The lattice parameter b of SrZrAl2O6 (Imm2) as a function of pressure

Using PBE in VASP, we search for the pressure that gives SrZrAl2O6 (Imm2) a lattice parameter b of 7.41 Å, within a tolerance of 0.01 Å. Only the settings 0, 1.5, 3 and 6 GPa can actually be computed here.

A first run at 0 GPa comes out at 7.52 Å.

So far the result is too high. We know that pressure usually shortens the lattice parameters. That points us to 3 GPa, and this run gives 7.46 Å.

Going by a straight line through the two latest runs, the target sits at about 5.5 GPa. We run at 6 GPa and obtain 7.41 Å.

That meets the target, so we stop after three runs.